This entry searches 11 films with (010) faces for an ionisation energy of 5.50 eV within 0.04 eV, calculating one candidate at a time by PBEsol in GPAW. For each candidate, the table gives its band gap from earlier calculations.

| candidate | crystal structure | film | band gap (eV) |
|---|---|---|---|
| NaLiS2(010) | C2/m | 9.2 Å | 1.3 |
| GaAlAs2(010) | Pmc2_1 | 20.8 Å | 1.1 |
| Pb3TeSe2(010) | C2/c | 13.2 Å | 0.5 |
| Si4GeSn(010) | Cm | 4.0 Å, H-capped | 2.0 |
| TiSiN2O(010) | Cc | 5.8 Å | 2.0 |
| Ga5SbAs4(010) | Imm2 | 10.2 Å | 0.3 |
| ZnBe2CdTe3Se(010) | Cm | 10.3 Å | 1.9 |
| Zn2Cd2TeSe3(010) | Cm | 6.3 Å | 1.8 |
| Al3As2P(010) | Cc | 11.9 Å | 0.9 |
| MnZnCdTe3(010) | Imm2 | 4.4 Å | 0.6 |
| In3Sb2P(010) | Imm2 | 20.1 Å | 0.2 |

For films with (010) faces, earlier results show that a higher ionisation energy mostly comes with a larger band gap. This guides my choice among the candidates.

The first candidate is Ga5SbAs4(010), and its ionisation energy comes out as 4.62 eV.

The result stays under the target, so the next candidate should have a larger band gap. For ZnBe2CdTe3Se(010), with 1.9 eV, I get 5.50 eV.

This crystal meets the target of 5.50 eV, so the search ends here.